### Finding the right biaxial strain in the (0001) plane for a target minimum direct gap in WSeS (P3m1)

My question here is simple: what biaxial strain in the (0001) plane brings the minimum direct gap of WSeS (P3m1) to 0.88 eV, give or take 0.01 eV? To find out, I ran rev-vdW-DF2 calculations in CP2K. I could only run the calculations at 0, +0.8, +1.6 and +2.4 %, so the answer has to come from those settings.

My first run, at 0 %, gives 1.17 eV.

At the edge of the available range, the first setting gives a value above the target. The search is thus restricted to one side. Setting +0.8 % is tried next and yields 1.07 eV.

A straight line through the last two runs reaches the target at about +2.32 %. The nearest setting available is +2.4 %, and it gives 0.88 eV.

Since this is within the tolerance, there was no need for another run.